Finding a crystal with a given change in volume per atom among point defects in crystals that contain oxygen

Among 13 point defects in crystals that contain oxygen, one with a change in volume per atom of 11.12 %, within 0.30 %, was to be found. Candidates were calculated one at a time with SevenNet-0 in SevenNet. Earlier calculations have already provided the distance to the site's neighbours of every candidate. These values are listed here:

```json
[
  {"candidate": "MgO", "crystal structure": "rock salt", "defect": "In-doped, cell of 32 atoms", "mean distance to neighbours (Å)": 2.3079},
  {"candidate": "ZnGa2O4", "crystal structure": "spinel", "defect": "Au-doped, cell of 28 atoms", "mean distance to neighbours (Å)": 2.1655},
  {"candidate": "LiCrO2", "crystal structure": "C2/m", "defect": "N-doped, cell of 32 atoms", "mean distance to neighbours (Å)": 2.1285},
  {"candidate": "Ba2SnO4", "crystal structure": "Pbam", "defect": "Ga-doped, cell of 28 atoms", "mean distance to neighbours (Å)": 2.3714},
  {"candidate": "GeO2", "crystal structure": "P3_221", "defect": "16.7% Bi", "mean distance to neighbours (Å)": 2.1460},
  {"candidate": "SrSnO3", "crystal structure": "Imma", "defect": "N-doped, cell of 40 atoms", "mean distance to neighbours (Å)": 2.1353},
  {"candidate": "LaYAl2O6", "crystal structure": "Imm2", "defect": "Cd-doped, cell of 40 atoms", "mean distance to neighbours (Å)": 2.1995},
  {"candidate": "ScBiO3", "crystal structure": "R3c", "defect": "Sn-doped, cell of 30 atoms", "mean distance to neighbours (Å)": 2.1108},
  {"candidate": "MgZnO2", "crystal structure": "P-4m2", "defect": "N-doped, cell of 32 atoms", "mean distance to neighbours (Å)": 2.0076},
  {"candidate": "MgCu2O3", "crystal structure": "Pmmn", "defect": "N-doped, cell of 48 atoms", "mean distance to neighbours (Å)": 2.0017},
  {"candidate": "Cs3TaO8", "crystal structure": "I-42m", "defect": "Cl-doped, cell of 24 atoms", "mean distance to neighbours (Å)": 2.5485},
  {"candidate": "TiO2", "crystal structure": "Pnnm", "defect": "Bi-doped, −1.2% biaxial strain in the (100) plane, cell of 24 atoms", "mean distance to neighbours (Å)": 2.1868},
  {"candidate": "FePO4", "crystal structure": "P2_1/c", "defect": "Co-doped, cell of 24 atoms", "mean distance to neighbours (Å)": 1.9675}
]
```

The candidates were chosen with the help of earlier results for point defects in crystals that contain oxygen, in which a larger distance to the site's neighbours mostly goes together with a larger change in volume per atom.

A value of 2.89 % was obtained for Au-doped ZnGa2O4, the first candidate. To bring the result up, Cl-doped Cs3TaO8 was taken next, as its distance to the site's neighbours of 2.5485 Å is larger. It gave 11.33 %. This lies within the tolerance, and the search was stopped after two runs, with this crystal as the result.